**Finding a minimum direct gap match among crystals that contain magnesium**

This search looks for a crystal among 14 crystals that contain magnesium whose minimum direct gap comes to 1.04 eV, to within 0.08 eV. Each is calculated in turn with MS2 in GPAW. Before this step, each structure was relaxed with PBE.

Mean atomic mass, already available, per candidate:

```json
[
  {"candidate": "Mg2ZnS3", "structure": "Immm", "mean atomic mass (u)": 35.03},
  {"candidate": "MgZnCdSe3", "structure": "P3m1", "mean atomic mass (u)": 73.17},
  {"candidate": "Mg2HgTe2Se", "structure": "I-4m2", "mean atomic mass (u)": 97.23},
  {"candidate": "MgZn2O3", "structure": "P3m1", "mean atomic mass (u)": 33.84},
  {"candidate": "KMgAs", "structure": "P4/nmm", "mean atomic mass (u)": 46.11},
  {"candidate": "Mg3Zn2CdS6", "structure": "P3m1", "mean atomic mass (u)": 42.37},
  {"candidate": "Mg3Zn2CdSe6", "structure": "P3m1", "mean atomic mass (u)": 65.83},
  {"candidate": "Sr3MgPtO6", "structure": "R-3c", "mean atomic mass (u)": 52.57},
  {"candidate": "MgO", "structure": "rock salt", "mean atomic mass (u)": 20.15},
  {"candidate": "SrMg2FeH8", "structure": "P-3m1", "mean atomic mass (u)": 16.68},
  {"candidate": "Mg3TeSeS", "structure": "P3m1", "mean atomic mass (u)": 51.92},
  {"candidate": "Mg5HgTe4Se2", "structure": "P3m1", "mean atomic mass (u)": 82.54},
  {"candidate": "MgZnO2", "structure": "P-4m2", "mean atomic mass (u)": 30.42},
  {"candidate": "MgZnO2", "structure": "P3m1", "mean atomic mass (u)": 30.42}
]
```

For crystals that contain magnesium, a higher mean atomic mass has mostly gone with a smaller minimum direct gap in earlier results. That trend steers the selection.

Mg3Zn2CdS6 is run first and gives 2.30 eV. Result too high. Next candidate Mg3Zn2CdSe6, mean atomic mass 65.83 u, higher than before. Result 1.61 eV. From a linear estimate, the target lies at a mean atomic mass of about 85.21 u. Mg5HgTe4Se2 has 82.54 u and yields 0.97 eV. The result is close enough to 1.04 eV, so this crystal is the one. Search finished.